At which pressure does the lattice parameter a of Si13Ge (Cm) reach 16.7756 Å, within 0.0060 Å? We answer this with calculations using PBEsol in VASP. The available settings are 0, 0.5, 1 and 1.5 GPa. Values between them cannot be run.

Run 1 is at 0 GPa and gives 16.7900 Å. At this point the result is too high. It is known that pressure usually shortens the lattice parameters. Applying this, the next setting is 1 GPa, and the run gives 16.7305 Å.

The target is between what 0 GPa and 1 GPa give. The next setting, 0.5 GPa, lies between them and gives 16.7599 Å. Settings 0 GPa and 0.5 GPa bracket the target of 16.7756 Å, yet both results lie outside the tolerance, and no setting exists between them. The best available result is therefore 16.7900 Å, obtained with 0 GPa. Drawing a straight line between the two results gives about 0.24 GPa as the point where the target would be reached.